Among 15 crystals of space group P-3m1, the aim is to find one with a minimum optical phonon frequency of 114 cm⁻¹, within 4 cm⁻¹. The minimum optical phonon frequency is calculated with PET-OMAD-S in UPET 0.3.1, one candidate at a time. The table below lists the bulk modulus for each candidate. These values come from earlier calculations.

| candidate | bulk modulus (GPa) |
|---|---|
| RbAu3Se2 | 12.81 |
| HfMo2N3 | 318.46 |
| Ta4V6SiGe | 188.89 |
| TaMoC2 | 319.62 |
| Sc2GaN3 | 206.46 |
| BaSrPt2As2 | 72.06 |
| HfW2Mo3N6 | 334.60 |
| YScInN3 | 174.66 |
| Zr2VC3 | 243.76 |
| Hf2TiC3 | 229.61 |
| Ir3Si2 | 242.57 |
| InAg2Au | 103.49 |
| SrSi2Sn2 | 45.21 |
| ZrTaN2 | 267.12 |
| Zr2TaC2N | 252.29 |

Earlier results for crystals of space group P-3m1 show that a higher bulk modulus mostly goes with a higher minimum optical phonon frequency. This trend guides the choice of candidates.

The search starts with RbAu3Se2, which gives 36 cm⁻¹.

The result is below the target. Moving to a higher bulk modulus leads to Sc2GaN3, whose bulk modulus is 206.46 GPa. The calculation gives 117 cm⁻¹.

This crystal is therefore the one sought, and the search ends.